### Target volume per atom within a set of crystals of four elements

The task is to find, among 13 crystals of four elements, one with a volume per atom of 22.97 Å³ within 0.60 Å³. The volume per atom is calculated with PBE+D3(BJ) in the unnamed plane-wave code, candidate by candidate. The mean atomic mass of each candidate is already known:

```
candidate          mean atomic mass (u)
Nb2WMoS8 (Pmm2)                   60.17
ZnHgH3F (Amm2)                    48.00
ZnPbTeSe (R3m)                   119.79
Sn4Te3Se2S3 (Pm)                  92.65
GeSn2Se3S3 (P31m)                 71.46
TaSn2SeS5 (Cm)                    73.07
Zr3HfP4I4 (P3m1)                  90.30
W3MoTe7Se (Pm)                   134.97
VMnSe2S2 (P-6m2)                  54.66
AlIn3TeSe3 (P3m1)                 91.99
Ga2Cu2Se3S (P3m1)                 66.94
W3MoTe4S4 (Pm)                   107.18
ScBiSb2Te6 (Pm)                  126.31
```

Among crystals of four elements, a higher mean atomic mass has mostly gone with a larger volume per atom in earlier results, and the choice follows this.

The first calculation, for AlIn3TeSe3, gives 29.83 Å³.

Above target. The next candidate, Nb2WMoS8, has a lower mean atomic mass of 60.17 u and gives 18.05 Å³.

A straight line through the last two results puts the target at a mean atomic mass of about 73.46 u. Of the remaining candidates, TaSn2SeS5 comes nearest (73.07 u) and gives 22.91 Å³.

This is the crystal that was looked for, and the search ends.